Here I look among 13 crystals of three elements for one with a maximum zone-centre phonon frequency without LO shift of 133 cm⁻¹ within 30 cm⁻¹, calculating each candidate in turn with PBE in VASP 6.6.1.

I start from the mean nearest-neighbour distances found in earlier calculations, listed here for each candidate.

| candidate | structure | mean nearest-neighbour distance (Å) |
|---|---|---|
| NaH2N | Fddd | 1.38 |
| B4P3N | Pmm2 | 1.78 |
| CdPbTe2 | R-3m | 3.13 |
| Al2BiAs | P3m1 | 2.57 |
| Ta2CN | P-6m2 | 2.25 |
| TaWMo2 | Heusler | 2.77 |
| In3Sb2P | I-4m2 | 2.75 |
| GaInSb2 | Pmc2_1 | 2.74 |
| Ca3PI3 | Pm-3m | 3.10 |
| CsNaAu2 | P4/mmm | 3.20 |
| HfSi3O8 | P2 | 1.79 |
| Rb5CuSe3 | P-62m | 3.01 |
| AlGa4As5 | R3m | 2.49 |

I choose using a trend from earlier results for crystals of three elements: where the mean nearest-neighbour distance is larger, the maximum zone-centre phonon frequency without LO shift is mostly lower.

I start with Ta2CN, whose maximum zone-centre phonon frequency without LO shift comes out as 668 cm⁻¹. The result is above the target. Next I try Al2BiAs, whose mean nearest-neighbour distance is larger (2.57 Å), and obtain 338 cm⁻¹. The straight line through the last two results crosses the target at a mean nearest-neighbour distance of about 2.77 Å. I therefore calculate TaWMo2 (2.77 Å), which gives 228 cm⁻¹. I draw a straight line through the last two results. It meets the target at a mean nearest-neighbour distance near 2.94 Å, so I take Rb5CuSe3, with 3.01 Å, and get 165 cm⁻¹. Linear estimate: a mean nearest-neighbour distance of about 3.13 Å. Among the remaining crystals CdPbTe2 is closest, with 3.13 Å, and I find 106 cm⁻¹. That matches the target of 133 cm⁻¹ within the tolerance, so I stop here.